### Finding a crystal with the wanted volume per atom among crystals with the half-Heusler structure that contain antimony

Among 9 crystals with the half-Heusler structure that contain antimony, we want one whose volume per atom comes to 21.4 Å³, within 0.2 Å³. Calculations run one candidate at a time with LAK in VASP 6.6.1. For every candidate, the mean atomic mass is known in advance. Here they are:

```
candidate,mean atomic mass (u)
MgPdSb,84
TiNiSb,76
ScNiSb,75
TaRuSb,135
LuNiSb,118
LuPtSb,164
MgCuSb,70
MgNiSb,68
TiCoSb,76
```

In earlier results for crystals with the half-Heusler structure that contain antimony, the ones whose mean atomic mass is higher mostly have a volume per atom that is larger, so the mean atomic mass is a useful guide here. The search begins with TiCoSb. Its volume per atom is 17.3 Å³. That is too low, so a crystal with a higher mean atomic mass is next: TaRuSb, whose mean atomic mass is 135 u. It gives 20.1 Å³. From a straight line through the last two results, the target lies at a mean atomic mass of about 162 u. The best match left is LuPtSb, with 164 u, and it gives 23.6 Å³. No candidate left to try has a mean atomic mass between 135 u and 164 u, which is where the results so far and the search rule place the wanted crystal. The search therefore ends without finding it. For reference, the closest value was 20.1 Å³, for TaRuSb.